Which share of In replaced by Ga gives InAs (zinc blende) a maximum zone-centre vibration frequency of 254.65 cm⁻¹? The tolerance is 3.00 cm⁻¹. Runs with PBEsol in VASP settle this. The permitted settings are 0, 25, 50, 75 and 100 %. Runs at other settings are not possible.

The first run, at 50 %, gives 238.68 cm⁻¹.

The result is too low. A second point is needed to find the direction. At 25 % the value is 226.98 cm⁻¹.

A straight line through the two latest points reaches the target at roughly 84 %. The setting 75 % comes closest. The run there gives 248.11 cm⁻¹.

The last two runs define a straight line. It meets the target at about 90 %. At 100 %, the nearest setting, the value is 262.81 cm⁻¹.

No available setting meets the target of 254.65 cm⁻¹. The two neighbouring settings 75 % and 100 % bracket it. Both results fall outside the tolerance. The nearest is 75 %, which gives 248.11 cm⁻¹. Linear interpolation puts the target near 86 %.